Question: at which share of La replaced by Lu does the film height of LaTe3 (single layer) reach 9.35 Å, within 0.03 Å? Calculations with PBE in VASP answer it. The calculations can be done at 0, 25, 50, 75 and 100 % and at no other setting.

At 0 %, the first run gives 9.63 Å.
A value that is too high at an end setting leaves one direction open. The search takes that direction. 25 % gives 9.48 Å.
The last two runs define a straight line. It hits the target near 47 %. The run at 50 %, the nearest setting, gives 9.33 Å.
The result is close enough to the target 9.35 Å. No further run is needed.